We seek the biaxial strain in the (11-20) plane at which Al2AsP (R3m) has a volume per atom of 21.782 Å³, to within 0.020 Å³, and we use PBEsol in Quantum ESPRESSO 7.5 to find it. We can run the calculation only at 0, +0.5, +1 and +1.5 %.

At +1 %, the starting point, the calculation yields 21.930 Å³.

So far the value is too high. Given that stretching a crystal usually gives it more volume, the search turns to 0 %, where the calculation yields 21.631 Å³.

From a linear estimate through the last two points, the target lies at about +0.51 %. At +0.5 %, the closest available setting, the calculation gives 21.779 Å³.

This lies within the tolerance, and the search ends after three runs.

For reference, the next table gathers all of these runs in the sequence in which they were performed.

| strain (%) | volume per atom (Å³) |
|---|---|
| 1 | 21.930 |
| 0 | 21.631 |
| 0.5 | 21.779 |